The question addressed was which of 13 crystals that contain tin would have a longitudinal speed of sound of 4.44 km/s with a tolerance of 0.09 km/s. Calculations with PET-MAD-S 1.6 in UPET were performed on one candidate at a time. The following table gives the mean atomic mass of each candidate, which was known before the search began.

| candidate | structure | mean atomic mass (u) |
|---|---|---|
| Ti4InSnC2 | P-6m2 | 56.13 |
| AgAuSn | R3m | 141.18 |
| Si7Sn5 | Cm | 65.85 |
| PtSn2 | fluorite | 144.17 |
| CsRbSnF6 | P3m1 | 50.12 |
| Au3Sn | Imm2 | 177.41 |
| Ge4Sn4Te7Se | Cm | 108.60 |
| Ba4CdSnAs4 | Cm | 108.01 |
| Si2GeSn2 | R3m | 73.24 |
| CdSnPb2S4 | P4/mmm | 96.72 |
| GeSnTeS | P4/mmm | 87.75 |
| GeSn14C | F-43m | 109.16 |
| Ge3Sn2C | Imm2 | 77.89 |

The choice of candidates was guided by earlier results for crystals that contain tin, in which the longitudinal speed of sound was mostly lower where the mean atomic mass was higher.

The search began with AgAuSn, which gave a longitudinal speed of sound of 2.87 km/s.

Being too low, the result led to the choice of GeSnTeS, a crystal with a lower mean atomic mass of 87.75 u, which yielded 4.08 km/s.

A straight line through the last two results put the target at a mean atomic mass of about 71.85 u. Of the candidates left, Si2GeSn2 came nearest, at 73.24 u, and it gave 4.64 km/s.

A linear estimate based on the last two results gave a mean atomic mass of about 78.42 u. The candidate Ge3Sn2C, with 77.89 u, was closest and resulted in 4.47 km/s.

The crystal was therefore the one sought, and the search concluded.